This section seeks, among 15 crystals of four elements, a crystal whose band gap equals 0.7 eV to within 0.1 eV, with each candidate calculated in turn using PBEsol as implemented in ABINIT. Already known for each candidate is the mean atomic mass, which the following table lists.

```
candidate           mean atomic mass (u)
Al3NiPtRh (P4mm)                      73
Li2ZnCdF6 (R3)                        31
BaSrTi2O6 (P4/mmm)                    42
Sb4Te3Se2S (Cm)                      106
Al3Ga2AsN4 (Imm2)                     35
Mg2SeSO2 (R3m)                        32
HfSiGe2O8 (Immm)                      40
MgZnFeH6 (F-43m)                      17
YScAlN3 (P2/c)                        34
Li2NbVO6 (R3)                         25
Sc3AlGa4P8 (Fmm2)                     43
AlGa6As5P2 (R3m)                      63
Cu2AgAsSe4 (I-42m)                    78
YAl3Ga2N6 (Cm)                        33
Na3Lu2YS6 (C2/m)                      58
```

Previous results for crystals of four elements suggest an opposing trend: where the mean atomic mass is higher, the band gap is mostly smaller, and the search draws on this.

The search begins with HfSiGe2O8, whose band gap comes out as 2.4 eV. The result is too high, so a candidate with a higher mean atomic mass is needed, and Al3NiPtRh, at 73 u, gives 0.0 eV. A linear estimate from the two latest results gives a mean atomic mass of about 63 u for the target, and AlGa6As5P2, which at 63 u comes nearest among the remaining crystals, gives 0.7 eV. This is accordingly the crystal that the search set out to find.